Calculations with PBE in Quantum ESPRESSO 7.5 are used to locate the pressure at which the lattice parameter a of Bi (P4/nmm) equals 4.39 Å to within 0.01 Å. Runs are available only at 0, 1.5, 3 and 4.5 GPa.

The search starts at 1.5 GPa, where the value is 4.57 Å. The result so far is too high. Since pressure usually shortens the lattice parameters, the next run uses 4.5 GPa, which gives 4.39 Å. The result matches the target of 4.39 Å within the tolerance, so the search stops after two runs.